We want the pressure at which the maximum zone-centre phonon frequency without LO shift of BeSe (zinc blende) reaches 645 cm⁻¹, within 7 cm⁻¹. PBEsol calculations in Quantum ESPRESSO answer this. Our data set gives results at 0, 5, 10 and 20 GPa only.

The search starts at 0 GPa, with a result of 511 cm⁻¹. With the first run placed at the extreme end of the range and its result too low, the search could only move in one direction. 10 GPa was therefore tried next, giving 586 cm⁻¹.

We draw a straight line through the last two results. It hits the target near 17.9 GPa. We run at 20 GPa, the closest setting, and get 645 cm⁻¹. This lies within the tolerance of the target, so the search ends.

For reference, the table collects all runs in order.

| pressure (GPa) | max. phonon at Γ, no LO shift (cm⁻¹) |
|---|---|
| 0 | 511 |
| 10 | 586 |
| 20 | 645 |